### Target density for ZrTiSe2S2 (P3m1) and the biaxial strain in the (0001) plane that yields it

Search for ZrTiSe2S2 (P3m1): at what biaxial strain in the (0001) plane is the density equal to 4.695 g/cm³, within 0.006 g/cm³? Each run is a PBE+D3(BJ) calculation in the unnamed code. Runs are available only at -0.5, 0, +0.5 and +1 %.

Run 1 at 0 % gives 4.734 g/cm³. So far the value is too high. The search moves to +1 % because stretching a crystal usually lowers its density. Result: 4.662 g/cm³. By a straight line through the last two results, the target lies near +0.54 %. So the next run is at +0.5 %. It gives 4.699 g/cm³. That is close enough to 4.695 g/cm³. Search done after three runs.